In this exercise we search among 9 crystals of space group I4/mmm for one whose density is 6.130 g/cm³ within 0.200 g/cm³. Each candidate is calculated in turn with revPBE in VASP. Each candidate is listed below together with its mean atomic mass, which is known beforehand.

\begin{tabular}{lr}
\hline
candidate & mean atomic mass (u) \\
\hline
Ga & 69.7 \\
BaNi2P2 & 63.3 \\
WSi2 & 80.0 \\
Sc & 45.0 \\
Sn & 118.7 \\
TiAl3 & 32.2 \\
In & 114.8 \\
Rb3Ba & 98.4 \\
MoSi2 & 50.7 \\
\hline
\end{tabular}

Earlier results give a useful hint here. For crystals of space group I4/mmm, a higher mean atomic mass mostly goes together with a higher density, so we can use the mean atomic mass of each candidate to guide the choice. We start with Sc, for which the calculation gives 2.931 g/cm³. The value lies below the target, so the next candidate should have a higher mean atomic mass. We take WSi2, with 80.0 u, and obtain 9.641 g/cm³. A linear estimate from the last two points places the target at a mean atomic mass of roughly 61.7 u. We therefore take BaNi2P2 (63.3 u), the nearest of those left, and obtain 5.495 g/cm³. If the last two results are joined by a straight line, the target falls at a mean atomic mass of about 65.9 u. The remaining candidate closest to this is Ga, with 69.7 u, and we find 5.937 g/cm³. The result meets the condition, so this is the crystal sought, found after four runs.